At what biaxial strain in the (110) plane does the volume per atom of Al2GaAs3 (I-4m2) come to 23.01 Å³ (within 0.03 Å³)? To find out, we ran SCAN calculations in VASP. Only a fixed set of settings is available for runs, namely 0, +1, +2 and +3 %.

At +3 %, the first calculation gives 23.47 Å³.

Running +1 % next gives 23.03 Å³. The choice of side comes from the fact that stretching a crystal usually gives it more volume, and the value before it was too high.

With that, the result is inside the tolerance and no further runs are needed.